I search for the pressure that gives AlGaSe3 (C2/m) a density of 4.828 g/cm³ (tolerance 0.008 g/cm³), calculating with PBE in VASP 6.6.1. My calculations are restricted to 0, 0.5, 1 and 2 GPa, so the answer has to come from those runs.

The first setting I try is 0 GPa. Result: 4.807 g/cm³. The last result is too low, and pressure raises the density. I therefore chose 1 GPa as the next setting. Result: 4.890 g/cm³. The results at 0 GPa and 1 GPa bracket the target. I try 0.5 GPa, in between, and get 4.848 g/cm³. No setting reaches 4.828 g/cm³ within the tolerance. The neighbouring settings 0 GPa and 0.5 GPa give results on either side of it, but neither is close enough. The closest is 0.5 GPa, at 4.848 g/cm³. A straight line between the two results reaches 4.828 g/cm³ at about 0.26 GPa.

For reference, here are all the runs, in the order I ran them.

| pressure (GPa) | density (g/cm³) |
|---|---|
| 0 | 4.807 |
| 1 | 4.890 |
| 0.5 | 4.848 |